Screening films with (110) faces that contain arsenic for a target ionisation energy

Among 9 films with (110) faces that contain arsenic, which one has an ionisation energy equal to 4.97 eV, to within 0.04 eV? We answer this by calculating the ionisation energy of candidates in turn, using PBE in GPAW. The table below gives the mean nearest-neighbour distance of each candidate, taken from earlier calculations.

| candidate | crystal structure | film | mean nearest-neighbour distance (Å) |
|---|---|---|---|
| Mg2As2O7(110) | C2/m | 10.3 Å | 1.776 |
| Al5As3P2(110) | – | 10 Å, P at the surface | 2.413 |
| Na2LiGaAs2(110) | Cmce | 13.9 Å | 2.694 |
| Ga2AsP(110) | – | 8 Å, P at the surface | 2.412 |
| BAs(110) | zinc blende | 15.3 Å | 2.063 |
| AlBAs2(110) | C2/m | 3.5 Å | 2.017 |
| Al5Sb2As3(110) | – | 10 Å, Sb at the surface | 2.489 |
| ZnGeAs2(110) | I-42d | 10.2 Å | 2.449 |
| LiMgAs(110) | half-Heusler | 4.4 Å | 2.598 |

We are guided by earlier results for films with (110) faces that contain arsenic: within this group, a larger mean nearest-neighbour distance mostly goes with a lower ionisation energy.

For the first candidate, LiMgAs(110), we obtain an ionisation energy of 4.52 eV. The result is below the target. The next candidate should have a smaller mean nearest-neighbour distance, and ZnGeAs2(110), at 2.449 Å, gives 4.96 eV. This is the crystal that meets the target of 4.97 eV, and we stop after two runs.